In this example, runs with PBEsol in the unnamed code are made at different settings of share of Si replaced by Ga until the lattice parameter c of W3Si4Ge2 (C2/m) lies within 0.0030 Å of 4.6065 Å. The setting can take only the values 0, 6.25, 12.5 and 25 %, and each run uses one of these.

The first run, at 0 %, gives 4.5788 Å. An extreme setting was used first, and the value it produced is below the target. Because no setting lies further out, the search proceeds inward to 12.5 %, which gives 4.6075 Å. The target is reached within the tolerance after two runs, and the search ends here.